Which of the crystals of space group P4/mmm reaches a target density

Calculations with PET-OMAD-S, run in UPET 0.3.1, are made one candidate at a time to find which of 11 crystals of space group P4/mmm reaches a density of 2.619 g/cm³, within 0.400 g/cm³. The known values of the mean atomic mass for all candidates are as follows.

```
candidate  mean atomic mass (u)
GeSnS2                     63.9
Mg4GeSn                    48.1
CdSnTeSe                  109.4
AlCoAg2                    75.4
InAu                      155.9
Sr2ScAsO6                  39.1
TaNbMo2                   116.4
BaSrHf2O6                  67.8
RbN3                       31.9
YScGa2N4                   41.2
RbKCl2                     48.9
```

Among crystals of space group P4/mmm, a higher mean atomic mass mostly goes with a higher density, according to earlier results. The search uses this to choose the next candidate. The search begins with CdSnTeSe. Its density is 6.836 g/cm³. This is too high, so a crystal with a lower mean atomic mass is tried next: GeSnS2, whose mean atomic mass is 63.9 u. It gives 4.952 g/cm³. The result lies above the target. The next candidate therefore has a lower mean atomic mass: YScGa2N4, at 41.2 u, which gives 5.978 g/cm³. The rule of thumb did not hold for YScGa2N4, whose result lies further from the target. The mean atomic mass alone does not decide the outcome, and the search continues. To bring the value down, the search moves to a lower mean atomic mass. With 31.9 u, RbN3 is chosen, and it gives 2.756 g/cm³. This is the crystal that was sought, and no further candidates need to be checked.